### AlN (rock salt): choice of share of N replaced by P for a target lattice parameter a

This entry looks for the share of N replaced by P at which AlN (rock salt) has a lattice parameter a of 5.06 Å, within 0.05 Å. The runs use vdW-DF3-opt2 in Quantum ESPRESSO. The settings that can be computed are 0, 25, 50, 75 and 100 %.

The search starts at 0 %. The result there is 4.06 Å. An extreme setting was tried first. The value it gave was too low. Only one direction is left open. With 50 %, the value is 4.65 Å. A straight line through the last two runs reaches the target at about 85 %. The nearest available setting is 75 %. It gives 4.88 Å. By a straight line through the last two results, the target lies at about 95 %. 100 % is the nearest setting that can be used. It gives 5.07 Å. The search ends here, after four runs. The result is within the tolerance.